The question for Mg5ZnTe6 (P-31m) is at which strain along [0001] under uniaxial stress its density reaches 5.164 g/cm³, within 0.005 g/cm³. We answer it with PBEsol calculations in VASP. We can run the calculation at -2, -1, 0, +1 and +2 %, but not at settings between these values.

The first run, at 0 %, gives 5.206 g/cm³.

Our current value was too high. Physics helps here: stretching a crystal usually lowers its density. That fixes the side of the next setting, +2 %, and the run there gave 5.161 g/cm³.

That meets the target of 5.164 g/cm³ within the tolerance, which ends the search after two runs.